Calculations with PBE0@PBE in GPAW are used to find which of 10 crystals of space group Pm that contain nitrogen has a minimum direct gap of 2.48 eV, within 0.10 eV. They are made for one candidate at a time. Before these calculations were made, the structures were relaxed with PBE, a different method. Before any calculation, we have the mean atomic mass of each candidate, as listed below.

| candidate | mean atomic mass (u) |
|---|---|
| SiGe5N8 | 36 |
| HfSiGe3SnN8 | 47 |
| Si3Ge3N8 | 30 |
| GeSn2N4 | 52 |
| Si5GeN8 | 23 |
| YAl2InN4 | 39 |
| GeSn5N8 | 56 |
| SiGe3Sn2N8 | 43 |
| AlGaIn2N4 | 48 |
| AlGa3In4N8 | 50 |

For crystals of space group Pm that contain nitrogen, previous results indicate that the mean atomic mass and the minimum direct gap tend to move in opposite directions, those with a higher mean atomic mass mostly having a smaller minimum direct gap. We use this to pick candidates.

1. Starting with AlGa3In4N8, we find a minimum direct gap of 2.04 eV.
2. The value falls short, so we pick HfSiGe3SnN8, whose mean atomic mass is lower at 47 u. It yields 3.49 eV.
3. A linear estimate from the last two results places the target near a mean atomic mass of 49 u. The closest candidate left is AlGaIn2N4, with 48 u. It yields 2.51 eV.

The result meets the target of 2.48 eV within the tolerance, and this crystal is the one sought.